The biaxial strain in the (0001) plane at which the maximum atomic spin moment of La2Zn2CoNi7 (P-6m2) attains 1.723 μB, to within 0.010 μB, is to be determined. For this purpose, calculations are carried out with r2SCAN using VASP. Prior to these calculations, the structures had been relaxed with PBEsol. The settings open to calculation are restricted to 0, +1, +2 and +3 %.

The starting point is +1 %, for which 1.554 μB is found. The value obtained is too low. To establish which way to go, a further run is carried out at 0 %, which yields 1.495 μB.

A linear estimate from the last two runs places the target at about +3.9 %. The run is therefore made at +3 %, the nearest available setting, and yields 1.720 μB. With this result the target of 1.723 μB is reached within the tolerance, and the search is ended.